For LuOs2 (P6_3/mmc), the share of Lu replaced by Sc is to be found at which the formation energy equals −0.3686 eV/atom to within 0.0010 eV/atom. The question is answered by calculations with PBE, using CP2K 2026.2. No settings other than 0, 25, 50, 75 and 100 % were considered in the calculations.

First, a run at 0 % is performed, giving −0.3396 eV/atom. A value that was too high was obtained in the first run, which used one of the two extreme settings. The remaining candidates all lay on one side, and 25 % was taken next. The result was −0.3458 eV/atom. The last step was in the right direction but insufficient, so the search is continued at 75 %, where −0.3598 eV/atom is obtained. The last step did not go far enough, although in the right direction. The next run is made at 100 %, yielding −0.3684 eV/atom. This value lies within the tolerance, so the search was concluded after four runs.

In the table below, the runs described above are given in chronological order.

| share replaced (%) | formation energy (eV/atom) |
|---|---|
| 0 | −0.3396 |
| 25 | −0.3458 |
| 75 | −0.3598 |
| 100 | −0.3684 |